The aim is to find the biaxial strain in the (100) plane at which SrAl4 (I4/mmm) attains a mean nearest-neighbour distance of 2.7898 Å, to within 0.0020 Å. Calculations with PBEsol in VASP provide the answer. Runs are available at -0.8, 0, +0.8 and +1.6 % and at no other settings.

At 0 %, the first calculation yields 2.7804 Å. The value so far is too low. Since stretching a crystal usually moves its atoms apart, the search moves to +1.6 %, which gives 2.7997 Å. The linear estimate from the last two runs points to about +0.78 %. We run the nearest available setting, +0.8 %, and obtain 2.7895 Å. The value now falls within the tolerance, which ends the search after three runs.